The question is at which strain along [100] under uniaxial stress the density of MgSiO3 (Cmcm) reaches 4.119 g/cm³, within 0.006 g/cm³. It is answered by r2SCAN+D3(BJ) calculations in VASP. No settings other than -1.2, 0, +1.2 and +2.4 % are accessible for the runs.

The search is started at 0 %, where 4.160 g/cm³ results. Because stretching a crystal usually lowers its density, a value that is too high indicates on which side the next setting should lie. The setting +2.4 % was taken and yielded 4.083 g/cm³. The last two runs are joined by a straight line, which meets the target at about +1.3 %. The nearest setting, +1.2 %, gives 4.121 g/cm³. The target of 4.119 g/cm³ is reached within the tolerance. No further settings were tried.